The aim is a lattice parameter c of 9.737 Å for In4BiSb3 (I4mm), within 0.030 Å. The pressure required is searched for with HSE06 in the unnamed code. Calculations are available for 0, 0.5, 1, 1.5 and 2 GPa only.

Starting at 0 GPa, a value of 10.171 Å is obtained.

So far the value is too high. 1 GPa is tried next, since pressure usually shortens the lattice parameters. It gives 9.828 Å.

From the last two runs, a straight line suggests about 1.27 GPa. The closest setting available is 1.5 GPa, which yields 9.722 Å.

This result lies within the tolerance, so no further runs are made.